## Choosing among crystals with the Heusler structure to match a set lattice parameter a

The aim is to find a crystal among 11 crystals with the Heusler structure whose lattice parameter a is 5.70 Å, accurate to 0.02 Å. Candidates are run one at a time with BEEF-vdW in VASP. We already have the mean atomic mass for all the candidates. It is given in the table below.

```
candidate  mean atomic mass (u)
TaCuRu2                  111.66
ZnFeCo2                   59.77
TiFe2Si                   46.91
TiTaRu2                  107.74
TaAlRu2                  102.52
AlFe2Sn                   64.35
InFeCo2                   72.13
FeCo2Pb                   95.23
AlCuPd2                   75.84
V2CrFe                    52.43
TaInRu2                  124.48
```

In earlier work on crystals with the Heusler structure, the lattice parameter a has generally been larger where the mean atomic mass is higher, so we pick candidates with that in mind.

Starting with TaCuRu2, the result is 6.16 Å. The result is too high. Choosing a lower mean atomic mass, we take AlFe2Sn, whose mean atomic mass is 64.35 u, and get 6.00 Å. Too high, then, so we look for a lower mean atomic mass and pick TiFe2Si (46.91 u). The result is 5.69 Å. This crystal is the one sought, which ends the search after three runs.